At which biaxial strain in the (0001) plane does the volume per atom of GaAlP2 (R3m) reach 20.70 Å³, within 0.06 Å³? This was determined with PBEsol calculations in the unnamed plane-wave code. Runs are restricted to 0, +1.2, +2.4 and +3.6 %.

A value of 20.30 Å³ is obtained in the first run, at 0 %.

The value obtained so far is too low. Since stretching a crystal usually gives it more volume, the next run uses +1.2 %, which gives 20.66 Å³. The result meets the target of 20.70 Å³ within the tolerance, which ends the search.